Suppose we need a crystal with an effective electron mass of 1.79 mₑ, within 0.01 mₑ, and we have 9 crystals that contain cadmium to choose from. The effective electron mass is calculated with PBE in Quantum ESPRESSO 7.5, one candidate at a time.

For each candidate we also know the band gap from previous calculations. These values are collected in the following table.

| candidate | structure | band gap (eV) |
|---|---|---|
| MgZn2CdO4 | Cm | 0.8 |
| ZnCdHgS3 | Cm | 0.6 |
| Li2CdGeO4 | C222_1 | 2.5 |
| MgZn3CdO5 | Cm | 0.8 |
| Cd5HgSe3S3 | Pm | 0.4 |
| Cd3PbF8 | Pm-3m | 2.7 |
| ScInCdO4 | R3m | 1.2 |
| MgZn3Cd2O6 | P31m | 0.7 |
| Zn4CdSe5 | I-4m2 | 0.9 |

Earlier work on crystals that contain cadmium shows a trend that helps here, since a larger band gap tends to come with a larger effective electron mass. Following this trend, we can pick the next candidate more sensibly.

1. A first calculation for ZnCdHgS3 gives 0.08 mₑ.
2. The result is too low. Following our rule, we turn to Cd3PbF8, which has a larger band gap of 2.7 eV, and obtain 1.80 mₑ.

That is close enough to 1.79 mₑ, which makes this crystal the one we wanted. We needed two runs to find it.